Which of 12 crystals that contain silicon has a minimum direct gap of 2.89 eV, within 0.10 eV? To find out, the minimum direct gap is calculated with PBEsol in VASP 6.6.1 for one candidate at a time. The table that follows lists the mean nearest-neighbour distance of each candidate, taken from earlier calculations.

```json
[
  {"candidate": "MnSiO3", "structure": "R-3", "mean nearest-neighbour distance (Å)": 1.8314},
  {"candidate": "Ru2Si3", "structure": "P-4c2", "mean nearest-neighbour distance (Å)": 2.3203},
  {"candidate": "HfSiO4", "structure": "C2", "mean nearest-neighbour distance (Å)": 1.6985},
  {"candidate": "ZnCu2SiSeS3", "structure": "Cm", "mean nearest-neighbour distance (Å)": 2.2232},
  {"candidate": "ScAuSi", "structure": "half-Heusler", "mean nearest-neighbour distance (Å)": 2.6492},
  {"candidate": "Hf2SiGeO8", "structure": "P2/m", "mean nearest-neighbour distance (Å)": 1.8907},
  {"candidate": "MgSiP2", "structure": "Pna2_1", "mean nearest-neighbour distance (Å)": 2.3108},
  {"candidate": "ZrSiO4", "structure": "P-3m1", "mean nearest-neighbour distance (Å)": 1.7477},
  {"candidate": "Si2GeSn3N8", "structure": "Imm2", "mean nearest-neighbour distance (Å)": 1.9481},
  {"candidate": "SiPbO3", "structure": "cubic perovskite", "mean nearest-neighbour distance (Å)": 2.0068},
  {"candidate": "SnSiO4", "structure": "Pmn2_1", "mean nearest-neighbour distance (Å)": 1.8615},
  {"candidate": "Li4Cd2SiGeO8", "structure": "Pm", "mean nearest-neighbour distance (Å)": 1.8261}
]
```

Earlier results for crystals that contain silicon show that those with a larger mean nearest-neighbour distance mostly have a smaller minimum direct gap. This trend guides the choice of candidates.

Calculated first, ZnCu2SiSeS3 has a minimum direct gap of 1.03 eV.

With the last value too low, Li4Cd2SiGeO8 is taken next, as its mean nearest-neighbour distance (1.8261 Å) is smaller. The calculation yields 2.86 eV.

This crystal is the one sought, and the search ends after two runs.